The share of V replaced by Hf at which the lattice parameter a of VCo (CsCl type) equals 2.89 Å, to within 0.01 Å, is found by calculations in VASP 6.6.1 with r2SCAN-L. Admissible settings: 0, 25, 50, 75 and 100 %. No intermediate values can be computed.

Starting at 75 % gives 3.11 Å. Since the value exceeds the target and one run gives no direction, the next run is at 100 %. The result is 3.17 Å. The step was in the wrong direction. At 50 %, on the other side, the value is 3.04 Å. Since the last step fell short, 25 % is tried next. The result is 2.97 Å. The last step went the right way but not far enough, so the next run is at 0 %, further on. It gives 2.89 Å. The result lies within the tolerance, and the search stops here, after five runs.